Here I try to find, out of 12 crystals of three elements, one whose density is 4.0 g/cm³ within 0.3 g/cm³. Each candidate is calculated separately with r2SCAN+SOC in the unnamed code. The table gives the known mean atomic mass of each candidate.

| candidate | structure | mean atomic mass (u) |
|---|---|---|
| LiAuTe | P6_3/mmc | 111 |
| Cu3Au2Sn | C2 | 117 |
| Ti3Al3C5 | P6_3/mmc | 26 |
| CaLiPb | P-6m2 | 85 |
| AgRu2W | Heusler | 123 |
| WSnO5 | Pmc2_1 | 55 |
| In2Ni3Au | P6/mmm | 100 |
| Cd3HgO4 | Pm-3m | 75 |
| BaGa3Cu | I4mm | 82 |
| TiZnPt2 | Heusler | 126 |
| TaNbP2 | Cm | 84 |
| InAg6Sn | P-6m2 | 110 |

Earlier results for crystals of three elements show that those with a higher mean atomic mass mostly have a higher density. I used this to choose among the candidates. My first calculation is for Cu3Au2Sn and gives 12.8 g/cm³. Too high, so next comes Ti3Al3C5 with a lower mean atomic mass of 26 u, giving 4.0 g/cm³. This crystal meets the target of 4.0 g/cm³, which ends the search.